## Control of the effective electron mass of MgZnW2O8 (P2) by the biaxial strain in the (001) plane

The task is to find the biaxial strain in the (001) plane at which MgZnW2O8 (P2) has an effective electron mass of 1.65 mₑ, within 0.03 mₑ, using PBE in VASP 6.6.1. Calculations are available only at the following settings: -2, -1, 0, +1 and +2 %.

The run at +1 % comes first and gives 1.59 mₑ.

A second run is needed to find the direction, since the value is too low. At +2 % it gives 1.50 mₑ.

A straight line through the last two runs reaches the target at about +0.3 %. The nearest available setting, 0 %, gives 1.73 mₑ.

No available setting meets the target of 1.65 mₑ. The results for the neighbouring settings 0 % and +1 % bracket it, but neither lies within the tolerance. The closest is +1 %, with 1.59 mₑ. A straight line between the two results reaches the target at about +0.6 %.